The question was at which share of N replaced by P the density of ZnCN2 (I-42d) reaches 2.72 g/cm³, within 0.05 g/cm³. We answered it with HSE06 calculations in VASP. Runs were only possible at 0, 12.5, 50, 75 and 100 %.

The search began at 12.5 %. The result was 3.12 g/cm³. Too high. With only one point the direction was unclear, so we ran a second calculation at 75 %, which gave 2.57 g/cm³. Drawing a straight line through the last two results put the target near 58 %. The closest setting we could use was 50 %. It gave 2.73 g/cm³. That result met the target of 2.72 g/cm³, and no further runs were made.